For MgZnTe2 (P3m1) we search for the share of Te replaced by Se that gives a volume per atom of 24.7 Å³ within 0.3 Å³. Each run is an AM05 calculation in SIESTA 5.4.2. Runs are possible only at 0, 16.7, 66.7, 83.3 and 100 %.

Our first setting is 66.7 %. It gives 26.5 Å³.

That is too high, and a single run does not tell us which way to go, so we make a second run at 0 %. It gives 30.9 Å³.

From the last two runs, a straight line predicts the target at roughly 94 %. The nearest setting on offer is 100 %. It yields 24.6 Å³.

The result lies within the tolerance, and we stop the search at this point.